At which strain along [110] under uniaxial stress does the maximum zone-centre phonon frequency without LO shift of Ca2SiO4 (I4/mmm) reach 715 cm⁻¹, within 2 cm⁻¹? Calculations with PBEsol in the unnamed plane-wave code answer this. Only 0, +0.8, +1.6 and +2.4 % are possible as settings for the runs.

The search starts at 0 %. The result is 737 cm⁻¹.

An end setting was tried first, and the value it gave lies above the target. The remaining candidates are therefore all on one side. +1.6 % is next and yields 715 cm⁻¹. That meets the target within the tolerance, so the search finishes with two runs.